# Elemental crystals: selection by maximum zone-centre phonon frequency without LO shift

Which of 15 elemental crystals has a maximum zone-centre phonon frequency without LO shift of 492.6 cm⁻¹, within 20.0 cm⁻¹? The maximum zone-centre phonon frequency without LO shift is calculated for one candidate at a time with optB88-vdW in VASP. Values of the mean nearest-neighbour distance from earlier calculations are given for each candidate in the table below.

```
candidate	mean nearest-neighbour distance (Å)
Sc (hcp)	3.177
Tc (hcp)	2.711
In (hcp)	3.362
C (diamond)	1.549
Al (hcp)	2.828
Li (hcp)	3.041
Ir (hcp)	2.743
Sn (diamond)	2.872
Os (hcp)	2.701
Te (P3_121)	2.919
Ta (hcp)	2.891
Sn (hcp)	3.359
Ga (Cmce)	2.529
Ge (diamond)	2.489
Si (diamond)	2.368
```

Within elemental crystals, earlier work shows that a lower maximum zone-centre phonon frequency without LO shift is mostly found together with a larger mean nearest-neighbour distance, and candidates are chosen accordingly.

Starting with Ir, one obtains 193.0 cm⁻¹.

With the result below the target, Si follows, having a mean nearest-neighbour distance of 2.368 Å, which is smaller. Its result is 499.3 cm⁻¹.

That result is within the tolerance, and this crystal is therefore the one sought.